## Matching a wanted minimum direct gap among crystals that contain tin

Our task is to find, among 8 crystals that contain tin, a crystal whose minimum direct gap is 1.445 eV, within 0.050 eV. Each candidate is calculated in turn with WC, using ABINIT 10.8.3. Earlier calculations have already provided the mean nearest-neighbour distance for all candidates. They are collected in the following table.

| candidate | structure | mean nearest-neighbour distance (Å) |
|---|---|---|
| SnC | zinc blende | 2.1818 |
| Si5Sn | I-4m2 | 2.4027 |
| SnO2 | P3_221 | 1.9514 |
| TiSnO3 | P4mm | 1.9513 |
| SiSn | zinc blende | 2.5969 |
| SnO2 | Fd-3m | 1.9201 |
| SnO2 | P3_121 | 1.9509 |
| TiSnO3 | cubic perovskite | 2.1117 |

To choose the next candidate, we use a trend seen in earlier results for crystals that contain tin: where the mean nearest-neighbour distance is larger, the minimum direct gap is mostly smaller.

The first candidate is SiSn, and its minimum direct gap comes out as 0.570 eV.

We fall short of the target, so the next candidate is SnC, with a smaller mean nearest-neighbour distance of 2.1818 Å. Its result is 0.702 eV.

Too low, then, and so the next candidate should have a smaller mean nearest-neighbour distance. We take SnO2 (Fd-3m) (1.9201 Å) and find 1.471 eV.

That is close enough to the target of 1.445 eV, so this crystal is our answer.